Calculations with LDA in GPAW 26.7.0 are used to find the biaxial strain in the (001) plane at which the strain normal to the plane of SnPbTeS (Pmm2) equals -0.8 % to within 0.1 %. Within this work, runs are possible at -1, -0.5, +0.5 and +1 % and at no other settings.

A first run is made at -0.5 % and gives 0.4 %. It is known that a crystal that is stretched in a plane usually gets thinner across it. With the present value too high, the next run therefore uses +0.5 %, which yields -0.4 %. Linear estimation from the last two runs gives about +1.00 %. Of the available settings, +1 % lies nearest, and it yields -0.8 %. Since this result is close enough to the target of -0.8 %, the search ends.